Screening films with (001) faces for a given ionisation energy

This section searches 11 films with (001) faces for one with an ionisation energy of 3.4 eV within 0.1 eV. Each candidate's ionisation energy is calculated in turn with PBE+rVV10L, using VASP. The crystal structures were relaxed beforehand with PBE, a different method from the one used for the values here.

Earlier calculations give the following values of band gap for the candidates.

| candidate | crystal structure | film | band gap (eV) |
|---|---|---|---|
| Mg2ZnO3(001) | – | 9 Å, Mg at the surface | 1.24 |
| Ge(001) | P4_32_12 | 8.9 Å, H-capped | 1.30 |
| CaMgZnO3(001) | – | 9 Å, Ca at the surface | 1.25 |
| MgTiN2(001) | Pnma | 10.7 Å | 1.22 |
| LuN(001) | rock salt | 9.5 Å | 0.25 |
| HfSnO4(001) | P2/c | 7.9 Å | 2.09 |
| ZrSiO4(001) | I4_1/a | 13.3 Å | 3.98 |
| MgZnCdO3(001) | – | 9 Å, Cd at the surface | 0.17 |
| TiO2(001) | Pnma | 9.1 Å | 2.44 |
| TlBr(001) | rock salt | 6.8 Å | 2.98 |
| LuTaO4(001) | P2/c | 7.9 Å | 3.15 |

Among films with (001) faces, a larger band gap has mostly gone with a higher ionisation energy in earlier results. This trend is used to choose which candidate to try.

The search starts with MgTiN2(001), which gives 4.1 eV. Since the result is above the target, LuN(001) is chosen next for its smaller band gap of 0.25 eV. Its result is 3.4 eV. That matches the target of 3.4 eV to within tolerance, so this crystal is the one sought, found after two runs.